Goal: find the biaxial strain in the (0001) plane that brings the mean nearest-neighbour distance of HfMoN2 (P-3m1) to 2.2161 Å within 0.0020 Å, using PBE calculations in VASP. Runs are available only at -4.5, -3, -1.5 and 0 %.

The first run, at 0 %, gives 2.2306 Å. Status: the value is too high. From physics, stretching a crystal usually moves its atoms apart. I therefore ran -3 % next, which returned 2.2004 Å.

The straight line through the last two results meets the target at about -1.4 %. At -1.5 %, the closest setting, the result is 2.2153 Å. That meets the target within tolerance. I ended the search after three runs.